The target is a longitudinal speed of sound of 5.53 km/s, within 0.10 km/s, among 10 crystals of three elements. The longitudinal speed of sound is obtained for one candidate at a time from SevenNet-l3i5 calculations in SevenNet. The mean atomic mass of each candidate is already known and is listed below.

```
candidate          mean atomic mass (u)
Mn2Ni5Pt (P4/mmm)                  74.8
Co3PdSi4 (R3)                      49.4
Zn5CuO6 (P-4m2)                    40.5
ScIn5N6 (R3)                       58.6
NiRuGe2 (Pmn2_1)                   76.3
HfTi2C3 (I4/mmm)                   51.7
Fe2CoNi (P2/m)                     57.3
CrFeB2 (I4_1md)                    32.4
ZnSnAs2 (I-42d)                    83.5
NbCuO3 (R-3c)                      40.9
```

For crystals of three elements, earlier results indicate that the longitudinal speed of sound is mostly lower where the mean atomic mass is higher. The choice of the next candidate follows this.

1. For Co3PdSi4, the first candidate, the calculated longitudinal speed of sound is 6.37 km/s.
2. With the value too high, ScIn5N6 is chosen next for its higher mean atomic mass of 58.6 u. Its result is 5.53 km/s.

This crystal is the one looked for, and no further candidates need to be examined.